Working out the pressure needed for a given volume per atom in GaAlP2 (P3m1)

The question was at which pressure the volume per atom of GaAlP2 (P3m1) would reach 20.210 Å³, within 0.020 Å³, and we answered it with SevenNet-l3i5+D3(BJ) calculations in SevenNet 0.13.0. Only the settings 0, 0.5, 1, 1.5 and 2 GPa are admissible for the calculations.

The first run, at 0.5 GPa, gave 20.084 Å³. Since pressure lowers the volume per atom, and our value was too low, we went to 0 GPa next. It came out at 20.197 Å³. That was within the tolerance, so we stopped there.